The question is which of 15 crystals that contain iron has a density of 5.67 g/cm³, within 0.40 g/cm³. I calculated the density one candidate at a time with r2SCAN in the unnamed plane-wave code. For each candidate I already had the mean atomic mass, shown in this table.

| candidate | structure | mean atomic mass (u) |
|---|---|---|
| BaFeO3 | cubic perovskite | 48.23 |
| Ba2Fe2Se2OF2 | I4/mmm | 66.48 |
| FeNi4Pd2Pt | P4mm | 87.32 |
| Fe2Co3Ag3 | P4mm | 76.51 |
| FeNi2Ir3 | P3m1 | 124.98 |
| FeSi | P2_13 | 41.97 |
| Fe2PtPb | F-43m | 128.49 |
| FePtSi4 | R-3m | 60.54 |
| Fe6Co5Ni | Cmmm | 57.37 |
| GaFe2Pt | F-43m | 94.12 |
| MnFe3 | Cu3Au type | 55.62 |
| FeF2 | P4_2/mnm | 31.28 |
| InFeAgPd | F-43m | 96.24 |
| GaFeO3 | R32 | 34.71 |
| MgFeF4 | Cmmm | 26.02 |

In earlier results for crystals that contain iron, the ones with a higher mean atomic mass mostly had a higher density, which is what I used here. First I calculated MnFe3 and got 7.22 g/cm³. This is too high, so a crystal with a lower mean atomic mass is next: FeSi, with 41.97 u. It gives 6.53 g/cm³. With the value too high, the next candidate is GaFeO3, with a lower mean atomic mass (34.71 u). It yields 5.84 g/cm³. So this is the crystal I was looking for.